Our question: at what pressure does the change in volume per atom of Ge5Sn (Cm) reach -1.7 %, within 0.1 %? We answer it with PET-MAD-S 1.6 calculations in UPET 0.3.1. Our choice is limited to 0.5, 1, 1.5 and 2 GPa. Any other setting is outside what we can compute.

The first run is at 2 GPa. It gives -3.3 %.

We started at the extreme setting. The value was too low. So we can only move in one direction, and 1 GPa comes next. It gives -1.7 %. That is within the tolerance, so the search ends.